### Search among crystals that contain sulfur for a given maximum zone-centre phonon frequency without LO shift

Which of 13 crystals that contain sulfur has a maximum zone-centre phonon frequency without LO shift of 295.27 cm⁻¹, within 6.00 cm⁻¹? Candidates are calculated one at a time with PBE in VASP 6.6.1.

The following table gives the mean atomic mass of every candidate, known in advance.

| candidate | structure | mean atomic mass (u) |
|---|---|---|
| MgPbSeS | Pmm2 | 86 |
| Zn3Se2S | P3m1 | 64 |
| Mg5Te2SeS2 | I-4m2 | 52 |
| InAgS2 | R-3m | 72 |
| Hg2TeS | P-4m2 | 140 |
| RbLuS2 | R-3m | 81 |
| ZrSO | half-Heusler | 46 |
| ScTaS2 | P-6m2 | 73 |
| LiTaS3 | R3c | 57 |
| CdPbS2 | R3m | 96 |
| Sc2GeS4 | I-4m2 | 42 |
| Mg2ZnCdS4 | P3m1 | 44 |
| MgPbS2 | R3m | 74 |

In earlier results on crystals that contain sulfur, mean atomic masses and maximum zone-centre phonon frequencies without LO shift mostly move in opposite directions, a higher mean atomic mass going with a lower maximum zone-centre phonon frequency without LO shift. The search relies on this.

Mg5Te2SeS2 comes first and gives 340.99 cm⁻¹.

To lower the result, InAgS2 is tried, with a higher mean atomic mass of 72 u. It gives 252.07 cm⁻¹.

A straight line through the last two results puts the target at a mean atomic mass of about 62 u. Of the remaining candidates, Zn3Se2S comes nearest (64 u) and gives 294.51 cm⁻¹.

This crystal is the match, found after three runs.